The task is to find, among 9 films with (110) faces that contain magnesium, the one with a work function of 3.6 eV within 0.1 eV. Calculations with PBEsol in the unnamed code treat the candidates one by one. Earlier calculations give the mean nearest-neighbour distance of each candidate, as the following table lists.

```json
[
  {"candidate": "Mg3CuO4(110)", "crystal structure": "–", "film": "12 Å, Cu at the surface", "mean nearest-neighbour distance (Å)": 2.0508},
  {"candidate": "Mg2TaPt3(110)", "crystal structure": "P4/mmm", "film": "8.1 Å", "mean nearest-neighbour distance (Å)": 2.7020},
  {"candidate": "MgInIr(110)", "crystal structure": "–", "film": "9 Å, Mg at the surface", "mean nearest-neighbour distance (Å)": 2.6460},
  {"candidate": "Li5Mg2(110)", "crystal structure": "–", "film": "11 Å, Mg at the surface", "mean nearest-neighbour distance (Å)": 3.0187},
  {"candidate": "MgNbPt2(110)", "crystal structure": "P4/mmm", "film": "4.0 Å", "mean nearest-neighbour distance (Å)": 2.6913},
  {"candidate": "MgGa5Pt6(110)", "crystal structure": "–", "film": "10 Å, Mg at the surface", "mean nearest-neighbour distance (Å)": 2.5191},
  {"candidate": "Mg3CoO4(110)", "crystal structure": "–", "film": "12 Å, Co at the surface", "mean nearest-neighbour distance (Å)": 2.0556},
  {"candidate": "Mg2Ge(110)", "crystal structure": "antifluorite", "film": "6.7 Å", "mean nearest-neighbour distance (Å)": 2.7285},
  {"candidate": "MgTi(110)", "crystal structure": "CsCl type", "film": "11.8 Å", "mean nearest-neighbour distance (Å)": 2.8368}
]
```

Earlier results for films with (110) faces that contain magnesium show that those with a larger mean nearest-neighbour distance mostly have a smaller work function. This guides the choice of candidates.

The search starts with Mg2Ge(110), whose work function comes out at 4.1 eV. That is too high, so the next candidate has a larger mean nearest-neighbour distance: Li5Mg2(110), with a mean nearest-neighbour distance of 3.0187 Å. It gives 3.6 eV. This crystal is the one the search looks for, so the search stops here.